Which of 11 crystals of space group P3m1 reaches a minimum direct gap of 2.8 eV, within 0.1 eV? PBE calculations in CP2K 2026.2 test one candidate at a time. The geometries used here were relaxed with LDA beforehand. The table gives the known mean atomic mass for every candidate.

```
candidate,mean atomic mass (u)
AlGa2As3,65.20
Ga6As5P,68.66
MgZn5Se6,68.75
LaScO3,46.37
AlGaIn4N6,53.34
Cd8SeS7,75.17
Ga3AsP2,57.67
Al4GaInN6,31.38
LaInO3,60.35
LaYO3,55.16
Si3SnO8,27.58
```

For crystals of space group P3m1, earlier results suggest that the minimum direct gap is mostly smaller where the mean atomic mass is higher, so the choice follows the mean atomic mass. AlGaIn4N6 comes first. Its minimum direct gap is 0.4 eV. To go up, the next choice is Si3SnO8, whose mean atomic mass of 27.58 u is lower. It gives 3.3 eV. Linear estimate: a mean atomic mass of about 32.02 u. Nearest remaining candidate Al4GaInN6 (31.38 u), result 1.6 eV. Outcome: none. By the search rule and the results so far, the mean atomic mass should lie between 27.58 u and 31.38 u. No remaining candidate has a mean atomic mass in that interval. The nearest value came from Si3SnO8 (3.3 eV).